## Search over share of Sn replaced by Ge for the density of ScAuSn (half-Heusler)

Calculations with r2SCAN in the unnamed plane-wave code were used to find the share of Sn replaced by Ge at which the density of ScAuSn (half-Heusler) came to 8.87 g/cm³, to within 0.01 g/cm³. Runs were available for 0, 25, 50, 75 and 100 %, and only for these.

Starting at 25 %, the calculation returned 8.81 g/cm³. The value was below the target. With one run only the direction was unknown, so 0 % was tried next, giving 8.87 g/cm³. This lay close enough to 8.87 g/cm³, and the search was ended after two runs.